Search for the pressure at which LiNbO3 (R-3c) reaches a target lattice parameter c

This section describes a search for the pressure that brings the lattice parameter c of LiNbO3 (R-3c) to 13.5952 Å, with a tolerance of 0.0080 Å. All runs use PBEsol in VASP. The available settings are limited to 0, 1.5, 3, 4.5 and 6 GPa, and no runs are possible at other values.

The search is started at 0 GPa, where 13.6371 Å is found. Because pressure usually shortens the lattice parameters and the current value is too high, 3 GPa is chosen for the next run. It yields 13.5538 Å. A straight line through the last two runs reaches the target at about 1.5 GPa. The nearest available setting, 1.5 GPa, is used next and gives 13.5951 Å. The target is thereby met within the tolerance, so no further runs are made.